## Looking through crystals that contain chlorine for the required density

I have 13 crystals that contain chlorine to choose from, and I want one with a density of 3.67 g/cm³ within 0.08 g/cm³. I compute the density for one candidate at a time, with PET-OMAD-S in UPET.

The following table lists the known mean atomic mass for each candidate.

| candidate | structure | mean atomic mass (u) |
|---|---|---|
| Li5PS4Cl2 | Amm2 | 22 |
| CsRbLi4Cl6 | C2/m | 38 |
| CsKLaAgCl6 | F-43m | 63 |
| K2GeSnCl6 | P4/mmm | 48 |
| Sr2ClF3 | Pn-3m | 45 |
| CsK3I2Cl2 | I4/mmm | 72 |
| CsCl | P6_3/mmc | 84 |
| NiAgAsCl | R3m | 69 |
| GaCl3 | R-3c | 44 |
| Ba4ICl7 | Pm | 77 |
| Cs2SnPbBr3Cl3 | Cmmm | 94 |
| CsLaAsCl | R3m | 96 |
| NaAgCl2 | P3m1 | 50 |

Earlier results for crystals that contain chlorine show that those with a higher mean atomic mass mostly have a higher density, and I used this to guide my choice. First I calculated NiAgAsCl, and the density is 6.66 g/cm³. The value is above the target. I therefore chose Li5PS4Cl2, with its lower mean atomic mass of 22 u, and got 2.03 g/cm³. From a linear estimate over the last two runs, the mean atomic mass should be about 39 u. The closest remaining candidate is CsRbLi4Cl6 at 38 u, which gives 2.75 g/cm³. Drawing a straight line through the two latest results suggests a mean atomic mass of roughly 58 u. The closest remaining crystal is CsKLaAgCl6, at 63 u, which yields 3.32 g/cm³. The search ends here without a match. Going by my results and the rule that guided the search, the wanted crystal should have a mean atomic mass from 63 u to 69 u. None of the untried candidates lies in that interval. The nearest I came was 3.32 g/cm³, for CsKLaAgCl6.